This search goes through 12 crystals of the Cu3Au type until one reaches a minimum optical phonon frequency of 69.9 cm⁻¹ within 4.0 cm⁻¹. Calculations use PBE in GPAW, one candidate at a time. Previous calculations provide the mean nearest-neighbour distance of every candidate, as listed below.

| candidate | mean nearest-neighbour distance (Å) |
|---|---|
| YZr3 | 3.2722 |
| ScAl3 | 2.9033 |
| ScIn3 | 3.2014 |
| ScGa3 | 2.9174 |
| Pt3Sn | 2.8695 |
| Ag3Au | 2.9334 |
| Ag3Ru | 2.8743 |
| Co3W | 2.5445 |
| Li3Cu | 2.7937 |
| InPt3 | 2.8615 |
| LaBi3 | 3.5528 |
| TiAg3 | 2.9428 |

Previous results for crystals of the Cu3Au type show mean nearest-neighbour distance and minimum optical phonon frequency moving in opposite directions in most cases, with a larger mean nearest-neighbour distance usually paired with a lower minimum optical phonon frequency. This guides the selection.

We start with ScAl3. Its minimum optical phonon frequency comes out as 231.3 cm⁻¹. The result is above the target. We move to a larger mean nearest-neighbour distance and try LaBi3 (3.5528 Å), which gives 67.5 cm⁻¹. This crystal meets the target of 69.9 cm⁻¹ within tolerance, so the search stops.